The question was which of 14 crystals of space group Fm-3m had an elastic constant C11 of 299.21 GPa, within 8.00 GPa. We calculated the elastic constant C11 one candidate at a time, with PET-OMat-S in UPET.

We started from earlier results. The table gives the mean nearest-neighbour distance for each candidate.

| candidate | mean nearest-neighbour distance (Å) |
|---|---|
| La2TiVO6 | 2.12 |
| AlPd7 | 2.77 |
| ZrVF6 | 2.04 |
| HfNiF6 | 2.00 |
| Ba2TaRuO6 | 2.20 |
| NiMoPb2O6 | 2.12 |
| La2AlFeO6 | 2.06 |
| MnFeCo6 | 2.50 |
| HfCoF6 | 2.01 |
| RbKCd2F6 | 2.43 |
| Ba2TaAlO6 | 2.17 |
| Ti2SnPbO6 | 2.14 |
| GaCu7 | 2.58 |
| K6MnCl8 | 2.89 |

Among crystals of space group Fm-3m, a larger mean nearest-neighbour distance had mostly gone with a lower elastic constant C11 in earlier results. We used this to choose.

First came GaCu7. Its elastic constant C11 was 164.79 GPa.

This was too low. We picked La2AlFeO6, with a smaller mean nearest-neighbour distance of 2.06 Å. The result was 298.24 GPa.

The crystal matched the target. We stopped here.